# Finding the pressure that gives Li2Te (antifluorite) a chosen volume per atom

Using ABINIT with PBEsol, runs at several values of the pressure are made until the volume per atom of Li2Te (antifluorite) is within 0.100 Å³ of 20.497 Å³. Runs are available only at the following settings: 0, 1.5, 3 and 4.5 GPa.

The first run, at 0 GPa, gives 22.398 Å³. At this point the value is too high. We know that pressure lowers the volume per atom. Following that, the next choice is 1.5 GPa, and the result is 21.309 Å³.

A linear estimate based on the last two runs suggests 2.6 GPa. Since 3 GPa is the nearest setting available, that is where the next run goes. It gives 20.434 Å³. This is close enough to 20.497 Å³, so no further runs are needed.